At which pressure does the lattice parameter a of CaO (rock salt) reach 4.6311 Å, within 0.0090 Å? Calculations with PET-OMAD-S in UPET answer this. The available runs use 0, 4, 8, 12 and 16 GPa, and nothing lies in between.

The search begins at 0 GPa, which gives 4.7663 Å.

So far the value is too high. We know that pressure usually shortens the lattice parameters. This points to 4 GPa as the next setting, and it yields 4.7124 Å.

The value moves toward the target without reaching it. A run further on, at 12 GPa, returns 4.6259 Å.

This lies within the tolerance, so the search stops after three runs.

Between the runs, the value would equal 4.6311 Å exactly at about 11.52 GPa.

The table lists each of these runs in turn, from first to last.

| pressure (GPa) | a (Å) |
|---|---|
| 0 | 4.7663 |
| 4 | 4.7124 |
| 12 | 4.6259 |